Using PBE in GPAW 26.7.0, candidates from 10 crystals of three elements are calculated one after another to find a minimum direct gap of 1.456 eV, within 0.200 eV. Already known for all candidates, the mean atomic mass is listed below.

| candidate | structure | mean atomic mass (u) |
|---|---|---|
| Al2SbAs | P3m1 | 62.7 |
| Na3HF2 | C2/m | 18.0 |
| MgTiO3 | P4mm | 24.0 |
| ZnPdO2 | Pmna | 50.9 |
| MgHgTe2 | P6_3mc | 120.0 |
| SrPbTe2 | R-3m | 137.5 |
| CsReO4 | I4_1/amd | 63.9 |
| Y2ZnSe4 | spinel | 79.9 |
| NaNO2 | Imm2 | 17.2 |
| ZrSi5N8 | R-3m | 24.6 |

Among crystals of three elements, a higher mean atomic mass has mostly gone with a smaller minimum direct gap in earlier results. The choice of candidates follows this trend.

A first calculation, for MgHgTe2, yields a minimum direct gap of 0.309 eV. Too low. Next comes Y2ZnSe4, whose mean atomic mass is lower, at 79.9 u, and its result is 0.252 eV. Moving away from the target, the result for Y2ZnSe4 goes against the rule of thumb, and the mean atomic mass is evidently not all that counts. The search goes on. With the result too low, Al2SbAs is chosen for its lower mean atomic mass of 62.7 u. It yields 0.282 eV. With the result too low, ZrSi5N8 is chosen for its lower mean atomic mass of 24.6 u. It yields 1.574 eV. Here the search stops, since this crystal meets the target within the tolerance.